The aim is to find, among 15 crystals of space group P3m1, one with a mean nearest-neighbour distance of 2.6804 Å, to within 0.0300 Å. The mean nearest-neighbour distance is calculated with PET-OMAD-S in UPET 0.3.1, one candidate at a time.

Known values of mean atomic mass for all candidates are as follows.

```json
[
  {"candidate": "Ga3BiSbP", "mean atomic mass (u)": 95},
  {"candidate": "Nb2Si4Ge3C3", "mean atomic mass (u)": 46},
  {"candidate": "CaGaAgSb2", "mean atomic mass (u)": 92},
  {"candidate": "MgZnBeTe3", "mean atomic mass (u)": 80},
  {"candidate": "Y2AlGaN4", "mean atomic mass (u)": 41},
  {"candidate": "SrAl2CdSb", "mean atomic mass (u)": 75},
  {"candidate": "Mg3TeS2", "mean atomic mass (u)": 44},
  {"candidate": "Cd2TeSe", "mean atomic mass (u)": 108},
  {"candidate": "Ge7C", "mean atomic mass (u)": 65},
  {"candidate": "YScInN3", "mean atomic mass (u)": 48},
  {"candidate": "Cu2AgSn", "mean atomic mass (u)": 88},
  {"candidate": "GeSn5", "mean atomic mass (u)": 111},
  {"candidate": "B4PN3", "mean atomic mass (u)": 15},
  {"candidate": "HgGeAsN", "mean atomic mass (u)": 91},
  {"candidate": "Ta2Nb3MoC6", "mean atomic mass (u)": 67}
]
```

Among crystals of space group P3m1, a higher mean atomic mass has mostly gone with a larger mean nearest-neighbour distance in earlier results. The choice follows this.

Starting with GeSn5, the calculated mean nearest-neighbour distance is 2.7369 Å. As the value is above the target, Cd2TeSe is chosen next for its lower mean atomic mass of 108 u. It yields 2.6809 Å. The search ends with this crystal, which meets the target after two runs.